This entry records the search for a crystal, among 9 crystals of 5 elements, with a bulk modulus of 31.6 GPa, within 1.0 GPa. The bulk modulus is calculated with PET-OMAD-S in UPET, one candidate at a time.

For each candidate, the volume per atom is available from earlier work and appears in the table below.

```
candidate      structure  volume per atom (Å³)
AlGa2In3As3P3         Cm                  24.1
Al3Ga2InAs4P2         P1                  22.8
CdCu2SnTeSe3        Ama2                  25.3
Ga3In3Sb2AsP3         Cm                  25.8
TiSn3Te3SeS4          Cm                  25.9
Al2GaIn3As3P3         Cm                  24.1
AlGa2In3AsP5          P1                  23.1
ZnBe2Cd4HgSe8         Cm                  24.3
TiSn3TeSe3S4          Cm                  24.4
```

Earlier results for crystals of 5 elements show that those with a larger volume per atom mostly have a lower bulk modulus. This trend guides the choice of the next candidate.

The search begins with TiSn3TeSe3S4, for which the calculated bulk modulus is 36.8 GPa. That is too high, so the next candidate has a larger volume per atom: CdCu2SnTeSe3, at 25.3 Å³. It gives 55.4 GPa. Contrary to expectation, CdCu2SnTeSe3 gives a value further from the target. The volume per atom is evidently not the only factor, and the search proceeds. With the value too high, TiSn3Te3SeS4 is chosen next for its larger volume per atom of 25.9 Å³. The calculation returns 31.8 GPa. This crystal therefore meets the target of 31.6 GPa within the tolerance and is the one sought.